We look for the share of Cl replaced by Br that gives CuCl (zinc blende) a longitudinal speed of sound of 4.18 km/s, within 0.03 km/s. Each run is a PBEsol calculation in GPAW. Runs were possible at a fixed set of settings only. These were 0, 25, 50, 75 and 100 %.

We start at 50 %. The result is 3.85 km/s.

That is too low. One run does not show which way to go, so we try 0 %. It gives 4.17 km/s. The value is within the tolerance. No further runs are needed.